## Screening crystals that contain sodium for a target band gap

The search looks among 14 crystals that contain sodium for one with a band gap of 1.06 eV, to within 0.10 eV. Candidates are calculated one after the other with PBE+rVV10L in VASP. All structures used here had previously been relaxed with PBE.

Below, each candidate is listed with its mean atomic mass, which is known beforehand.

| candidate | structure | mean atomic mass (u) |
|---|---|---|
| NaW7 | P-4m2 | 163.7 |
| NaH2N | Fddd | 9.8 |
| Rb3Na2Br5 | I4/mmm | 70.2 |
| NaLi3Nb2Sb2O12 | R3 | 33.3 |
| Na4Bi3SbSe8 | R-3m | 92.0 |
| Na2NbSbO6 | R-3 | 35.7 |
| NaLaO2 | I4_1/amd | 48.5 |
| Na2BiSbSe4 | Imma | 86.6 |
| NaSbSe2 | Fd-3m | 75.7 |
| NaCl | rock salt | 29.2 |
| Na3W5 | R32 | 123.5 |
| Na4BiSb3Se8 | R-3m | 81.1 |
| NaLiNbSbO6 | R3 | 34.1 |
| NaBiSe2 | Fd-3m | 97.5 |

The choice is guided by a trend seen in earlier results for crystals that contain sodium: those with a higher mean atomic mass mostly show a smaller band gap.

For the first candidate, NaH2N, the result is 1.75 eV. That is too high, so a crystal with a higher mean atomic mass comes next: NaCl, whose mean atomic mass is 29.2 u. It gives 4.92 eV. The result for NaCl does not follow the rule of thumb and lies further from the target. Other factors besides the mean atomic mass play a part, and the search goes on. To bring the value down, a crystal with a higher mean atomic mass is chosen: NaW7, at 163.7 u. It gives 0.00 eV. A straight line through the last two results puts the target at a mean atomic mass of about 134.7 u. Among the crystals left, Na3W5 comes nearest, at 123.5 u, and gives 0.00 eV. Since the value is too low, the search turns to a lower mean atomic mass, choosing Na2BiSbSe4 (86.6 u). It gives 0.96 eV. This meets the target: Na2BiSbSe4 gives 0.96 eV. In all, five runs were needed.